Among 13 crystals that contain magnesium, one with a bulk modulus of 63.8 GPa, within 4.0 GPa, is sought. Candidates are calculated one at a time with SevenNet-0 in SevenNet.

For each candidate the volume per atom is known from earlier calculations and appears in the following table.

```
candidate      structure  volume per atom (Å³)
K2MgH4            I4/mmm                15.958
MgZnGaAgS4           I-4                21.898
Mg5Sn2O7            C2/m                12.939
Mg3Si2Ge2SnN8         P1                12.232
Mg3SO2             P-3m1                12.203
Mg2ZrTiO6             R3                11.199
Mg2Zn3Se2S3          R3m                22.731
NaLiMgC2O6            R3                10.604
Mg2Hg2Te3Se         Pmm2                33.911
MgTiB2O6             R-3                 9.390
MgZnO2              Cmmm                12.889
Mg2TeSe           Pmn2_1                30.434
Mg5Cd3S8             P-4                24.212
```

In crystals that contain magnesium, as earlier results show, the bulk modulus mostly falls as the volume per atom rises, being lower where the volume per atom is larger, and the choice follows this. For MgZnO2, the first candidate, the bulk modulus comes out as 112.5 GPa. Since the result is too high, Mg2Zn3Se2S3 is taken next, with its larger volume per atom of 22.731 Å³. It gives 59.1 GPa. The last two results, joined by a straight line, point to a volume per atom of about 21.865 Å³. Of the remaining crystals, MgZnGaAgS4, with 21.898 Å³, is closest and gives 58.5 GPa. Against expectation from the volume per atom, the result for MgZnGaAgS4 lies further from the target. Further candidates follow. Since the result is too low, K2MgH4 is taken next, with its smaller volume per atom of 15.958 Å³. It gives 29.1 GPa. Contrary to the rule of thumb, K2MgH4 lies further from the target, which shows that the volume per atom does not decide alone. The search continues. Since the result is too low, Mg5Sn2O7 is taken next, with its smaller volume per atom of 12.939 Å³. It gives 64.1 GPa. The crystal sought is thus found, its value meeting the target of 63.8 GPa within the tolerance.